At which biaxial strain in the (0001) plane does W2Te2SeS (P3m1) have a volume per atom of 21.127 Å³? Tolerance 0.080 Å³. Runs use SevenNet-0+D3(BJ) in SevenNet. The available settings are -3, -1.5, 0, +1.5 and +3 %. Nothing in between can be run.

First calculation at -3 % gives 20.721 Å³.

The result is too low. From physics, stretching a crystal usually gives it more volume. So the search goes to -1.5 %. It gives 21.114 Å³.

The result is within the tolerance. The search is finished after two runs.